We seek the biaxial strain in the (001) plane at which the band gap of MgAl2O4 (spinel) comes to 5.301 eV, within 0.005 eV. Each run is a calculation with PBEsol+D3 in SIESTA. Runs are possible at -1.5, -1, -0.5 and 0 % and at no other setting.

At −0.5 %, the calculation yields 5.235 eV. This is too low. One run does not show which way to go, so a second run follows at −1 %. It gives 5.264 eV.

A straight line through the last two runs reaches the target at about −1.64 %. The nearest available setting is −1.5 %, and it gives 5.299 eV. This meets the target of 5.301 eV within the tolerance. The search stops after three runs.